We seek the pressure for which the lattice parameter c of WTeO6 (P4/mmm) equals 7.409 Å within 0.007 Å. The calculations are done with r2SCAN using VASP. Calculations could be carried out at 0, 5, 10 and 15 GPa and at no other settings.

The first run, at 0 GPa, gives 7.547 Å. The result so far is too high. It is known that pressure usually shortens the lattice parameters. The next run therefore uses 5 GPa. It gives 7.495 Å.

Fitting a straight line to the last two runs points to about 13.3 GPa. We take 15 GPa as the nearest option. The result is 7.406 Å. This is close enough to the target value of 7.409 Å. The search therefore ends.

Each run mentioned so far appears in the table below. Rows follow the order in which the runs were made.

| pressure (GPa) | c (Å) |
|---|---|
| 0 | 7.547 |
| 5 | 7.495 |
| 15 | 7.406 |